Calculations with r2SCAN in the unnamed plane-wave code were used to determine the uniaxial strain along z at which the energy above the undeformed crystal of ZnSe (zinc blende) reaches 1.6 meV/atom, within 0.3 meV/atom. No settings other than +0.5, +1, +1.5, +2, +2.5 and +3 % were considered in the calculations.

First, a run at +1 % is performed, giving 0.6 meV/atom. The next run used +2.5 %, which gave 3.9 meV/atom. This setting was chosen on the side indicated by physics, since the energy rises as the crystal is deformed further and the preceding value was too low.

With the target between the values at +1 % and +2.5 %, +2 % is chosen next, giving 2.5 meV/atom. The results at +1 % and +2 % bracket the target. A run at +1.5 %, in between, gives 1.4 meV/atom. The deviation from the target is within the tolerance. The search was therefore closed.

For reference, all runs are collected below in the order in which they were performed.

| strain (%) | energy above the undeformed crystal (meV/atom) |
|---|---|
| 1 | 0.6 |
| 2.5 | 3.9 |
| 2 | 2.5 |
| 1.5 | 1.4 |